Which of 8 crystals of three elements has a maximum zone-centre phonon frequency without LO shift of 1252 cm⁻¹, within 5 cm⁻¹? To find out, the maximum zone-centre phonon frequency without LO shift is calculated for one candidate at a time with PBEsol in Quantum ESPRESSO. The table below lists, for each candidate, the mean nearest-neighbour distance obtained in earlier calculations.

```
candidate  structure  mean nearest-neighbour distance (Å)
AlBO3           R-3c                               1.4920
MoSiGe          I4mm                               2.6144
NaNbSe3          R3c                               2.5178
GeSnS2            Cm                               2.6216
Hg3SeS2        I-4m2                               2.5701
Ga3InP4        P-43m                               2.3885
MgCd2Te3        P3m1                               2.8006
GaInAs2         P3m1                               2.5170
```

The choice of candidates is guided by what earlier results show for crystals of three elements, namely that those with a larger mean nearest-neighbour distance mostly have a lower maximum zone-centre phonon frequency without LO shift.

Our first calculation is for MgCd2Te3, and it returns a maximum zone-centre phonon frequency without LO shift of 256 cm⁻¹.

Since the value lies below the target, we turn to a crystal with a smaller mean nearest-neighbour distance, namely AlBO3 with 1.4920 Å, and obtain 1250 cm⁻¹.

This is within the tolerance around the target of 1252 cm⁻¹, so the crystal sought has been found.